The question was at which biaxial strain in the (0001) plane the in-plane stress of CoBiO3 (R3c) would reach 3.188 GPa, within 0.700 GPa. Calculations with PBEsol in VASP were used to answer it. Only the settings -2, -1, +1 and +2 % were open to calculation.

The first run, at +2 %, gave 6.408 GPa.
The value obtained so far was too high. Since more stretching needs more tensile stress, the next run used -1 %, which gave -3.397 GPa.
A linear estimate from the last two runs placed the target near +1.0 %. The run was made at the nearest available setting, +1 %, and gave 3.277 GPa.
This result met the target of 3.188 GPa within the tolerance, which ended the search after three runs.